This section traces a search for the share of Ta replaced by Bi at which the lattice parameter b of Ta2O5 (Cmmm) equals 13.080 Å, within 0.009 Å, based on HSE06 calculations performed in the unnamed code. It should be kept in mind that the calculations were restricted to 0, 8.33, 12.5 and 25 %.

At 25 %, the initial run returns 13.199 Å.

Starting from an end setting, the search obtained a value above the target, so only settings on the opposite side remain under consideration. Of these, 8.33 % is taken next and gives 13.083 Å.

The value falls within the tolerance, and the search stops here, having used two runs.